Calculations with r2SCAN in VASP were run for Sr2ZrHfO6 (P2_1/c) to find the biaxial strain in the (001) plane giving a band gap of 4.13 eV, within 0.01 eV. Runs were limited to 0, +0.8, +1.6 and +2.4 %, and the answer was sought among these settings only.

The search began with a run at +0.8 % and a result of 4.35 eV. The value was above the target. Since a single run gave no direction, we tried +1.6 % next, which gave 4.25 eV.

A linear estimate from the last two runs put the target at about +2.56 %, so we ran at +2.4 %, the closest setting available. It gave 4.13 eV. This met the requirement, and no further runs were made.

For reference, the runs described above are given below in the order in which they were performed.

| strain (%) | band gap (eV) |
|---|---|
| 0.8 | 4.35 |
| 1.6 | 4.25 |
| 2.4 | 4.13 |